Finding a chosen maximum zone-centre phonon frequency without LO shift in one of the crystals with the Heusler structure that contain tin

Search over 10 crystals with the Heusler structure that contain tin. Target maximum zone-centre phonon frequency without LO shift: 108 cm⁻¹ within 9 cm⁻¹. Each candidate is a separate PET-MAD-S 1.6 calculation in UPET. Table of mean nearest-neighbour distances, one per candidate, from earlier calculations:

| candidate | mean nearest-neighbour distance (Å) |
|---|---|
| Li2MgSn | 2.87 |
| Cu2AgSn | 2.73 |
| LiAg2Sn | 2.86 |
| Ag2PdSn | 2.85 |
| CdAg2Sn | 2.97 |
| LiPd2Sn | 2.73 |
| Ag2AuSn | 2.92 |
| Li2CdSn | 2.88 |
| ZnAg2Sn | 2.90 |
| CuAg2Sn | 2.83 |

For crystals with the Heusler structure that contain tin, earlier results link mean nearest-neighbour distance and maximum zone-centre phonon frequency without LO shift. A larger mean nearest-neighbour distance mostly means a lower maximum zone-centre phonon frequency without LO shift. The next candidate is chosen on that basis.

The search starts with LiAg2Sn, which gives 266 cm⁻¹.

The value is too high, so the search moves to a larger mean nearest-neighbour distance. CdAg2Sn has 2.97 Å, and its result is 100 cm⁻¹.

This is the crystal that was looked for. The search ends here.